Setting the biaxial strain in the (0001) plane so that Ga4TeSeS2 (P3m1) has the required band gap

Find the biaxial strain in the (0001) plane that brings the band gap of Ga4TeSeS2 (P3m1) to 0.276 eV within 0.030 eV. Calculations use r2SCAN+D3(BJ) in GPAW. The geometries used here come from relaxations with PBE+D3(BJ). Restrict the search to -3.6, -2.4, -1.2 and 0 %, since these are the only settings at which runs can be carried out.

Starting at 0 %, the calculation gives 0.819 eV.

The first run, at the outermost setting, gave a value that is too high. With that, the search can only move in one direction. Next comes -1.2 %, with a result of 0.768 eV.

Not far enough yet. Going on to -2.4 % gives 0.545 eV.

A straight line through the last two runs reaches the target at about -3.8 %. The nearest available setting is -3.6 %, which gives 0.293 eV.

That lies within the tolerance, and the search is complete after four runs.